For TiNb4C2N3 (R-3m), the question is which pressure yields a volume per atom of 10.345 Å³ within 0.010 Å³. Calculations with PET-OMAD-S, carried out in UPET 0.3.1, provide the answer. No settings other than 0, 2.5, 5 and 7.5 GPa were considered in the runs.

A first calculation at 2.5 GPa gives a value of 10.428 Å³. The current value is too high, and the physics offers a clear guide here: pressure lowers the volume per atom. Following this, the search turns to 5 GPa, where the value is 10.341 Å³. This meets the target of 10.345 Å³ within the tolerance, which concludes the search after two runs. To reach exactly 10.345 Å³, an interpolation between the runs suggests a setting of about 4.89 GPa.